**Tuning the in-plane stress of Hg2SeS (P3m1) by biaxial strain in the (0001) plane**

We ask at which biaxial strain in the (0001) plane the in-plane stress of Hg2SeS (P3m1) reaches 1.3 GPa, within 0.2 GPa. Stillinger-Weber calculations in LAMMPS answer this. Calculations are available only at -2.4, -1.2, +1.2 and +2.4 %.

We start at −1.2 %. This gives −1.2 GPa.

The value so far is too low. Since more stretching needs more tensile stress, the next run uses +1.2 %. It gives 1.2 GPa. This value is close enough to 1.3 GPa. The search is complete after two runs.